**The minimum direct gap of crystals of space group P3m1 that contain sulfur and the search for a target value**

This section describes a search among 9 crystals of space group P3m1 that contain sulfur for a minimum direct gap of 2.44 eV, allowing 0.08 eV. Candidates are calculated one at a time with HSE06 in VASP. The atomic positions and cell shapes had already been relaxed with PBE before the present calculations.

For every candidate we already know the mean atomic mass, as given in the following table.

```
candidate	mean atomic mass (u)
CdZnS2	60.5
Zn3Hg5SeS7	93.9
ZnHgS2	82.5
Be2HgTe2S	84.3
ZnSn2S3	66.5
Mg3TeSeS	51.9
MgZn3Se2S2	55.3
Zn2CdHgS4	71.5
Mg2ZnCd3Se5S	73.2
```

We know from earlier results that, within crystals of space group P3m1 that contain sulfur, a higher mean atomic mass usually comes with a smaller minimum direct gap, and we let this guide the choice. Our first calculation is for MgZn3Se2S2, and the result is 2.56 eV. Since the value is too high, we choose CdZnS2, which has a higher mean atomic mass of 60.5 u. The calculation yields 2.42 eV. Since the result falls within the tolerance, the search ends with this crystal.